A band gap of 1.868 eV, within 0.200 eV, is to be found among 11 crystals of space group I4/m. Calculations with PBE0 in VASP are carried out for one candidate at a time. Prior to these calculations, the structures had been relaxed with PBEsol. Values of the mean atomic mass, known beforehand for every candidate, are collected in the following table.

| candidate | mean atomic mass (u) |
|---|---|
| B2Te5 | 94.23 |
| La2ScAlO6 | 44.58 |
| Ca2HfSnO6 | 47.34 |
| Sr2HfTiO6 | 49.76 |
| Sr2HfSnO6 | 56.84 |
| ScAlBi2O6 | 58.59 |
| In2Te5 | 123.95 |
| Sr2TiSnO6 | 43.78 |
| Sr2ZrHfO6 | 54.09 |
| PbTiO3 | 60.61 |
| Sr2ZrTiO6 | 41.03 |

The choice is guided by a trend seen in earlier results for crystals of space group I4/m: among them, a higher mean atomic mass mostly goes with a smaller band gap. The first candidate is PbTiO3, for which a band gap of 4.091 eV is obtained. To lower the result, a crystal with a higher mean atomic mass is required, and B2Te5, with 94.23 u, is selected. It gives 1.752 eV. With this, the crystal that was sought has been found.